**Screening crystals of space group C2 by band gap**

The question is which of 16 crystals of space group C2 reaches a band gap of 1.16 eV, to within 0.20 eV. Each candidate is calculated separately with HSE06, using VASP. All structures had first been relaxed with PBE. The properties were then calculated with another method.

The mean atomic mass is known for all candidates and is given below.

```
candidate,mean atomic mass (u)
Hf2GeO6,58
LuYSi2O7,39
Ti2GeO6,29
Na2BiSbO4,55
In2Cu2Se3S,78
HfSi3O8,33
HfTi2O6,41
GeC2O6,21
Pb6Te3Se2S,151
Cs2BiPO4,71
MgHg3Ge2Se8,100
MgSc3HfIn3O12,44
GeCO4,25
LiScBi2O7,53
YScSi2O7,27
TiWBi2O8,65
```

Earlier results for crystals of space group C2 show that those with a higher mean atomic mass mostly have a smaller band gap. This rule guides the choice of the next candidate.

Candidate 1 is GeC2O6, with a calculated band gap of 6.17 eV. The result is above the target. The next choice is a crystal with a higher mean atomic mass: MgHg3Ge2Se8, at 100 u. It gives 1.33 eV. The result for MgHg3Ge2Se8, 1.33 eV, meets the target. In total, two runs were made.